At which biaxial strain in the (11-20) plane does the density of LaAlO3 (R-3c) equal 6.411 g/cm³, within 0.010 g/cm³? The question is answered by PBEsol calculations in VASP 6.6.1. The admissible settings for a run are limited to 0, +1, +2 and +3 %.

The first run, at 0 %, gives 6.583 g/cm³. At this stage the result was too high. It is known that stretching a crystal usually lowers its density. Accordingly, the search moved to +2 %, where the calculated value was 6.414 g/cm³. This satisfies the tolerance. In total the search comprised two runs.